### Crystals of two elements and their volumes per atom: finding a match

We have 9 crystals of two elements and want one whose volume per atom is 8.9 Å³, plus or minus 0.3 Å³. One candidate at a time, we calculate it with optB86b-vdW in VASP.

What we already know for every candidate is the mean atomic mass, listed here.

| candidate | structure | mean atomic mass (u) |
|---|---|---|
| Al7Sn | P4/mmm | 38.45 |
| TaN | zinc blende | 97.48 |
| AlPd | P2_13 | 66.70 |
| CrN | I4/mmm | 33.00 |
| InAg2 | P6_3/mmc | 110.19 |
| FeCo | CsCl type | 57.39 |
| InCu2 | P6_3/mmc | 80.64 |
| Ag3Sn | P-3m1 | 110.58 |
| CuBr | zinc blende | 71.72 |

We can lean on what is known for crystals of two elements. There, those with a higher mean atomic mass have mostly shown a larger volume per atom, and this guides the choice.

So we try FeCo first, and the volume per atom is 11.2 Å³. Since that's too high, we look for a lower mean atomic mass. For Al7Sn the mean atomic mass is 38.45 u, and the result is 18.0 Å³. The rule of thumb doesn't hold for Al7Sn: the result got further from the target, so other things matter besides the mean atomic mass. Since that's too high, we look for a lower mean atomic mass. For CrN the mean atomic mass is 33.00 u, and the result is 8.7 Å³. That is within the tolerance, so this crystal is the one we were looking for, found after three runs.